This section looks for the biaxial strain in the (0001) plane at which Bi2Te3 (R-3m) has a minimum direct gap of 0.34 eV. A deviation of 0.01 eV is allowed. The calculations use MS2 in VASP. These calculations start from structures that had already been relaxed with PBE+D3(BJ). We were limited to runs at -1.5, -0.75, 0, +0.75 and +1.5 %.

I started at 0 %. This gives 0.26 eV. This is too low. One result is not enough to tell which way to change the setting. I therefore tried -1.5 %, which gives 0.34 eV. With 0.34 eV, the run at -1.5 % is close enough to 0.34 eV. This took two runs.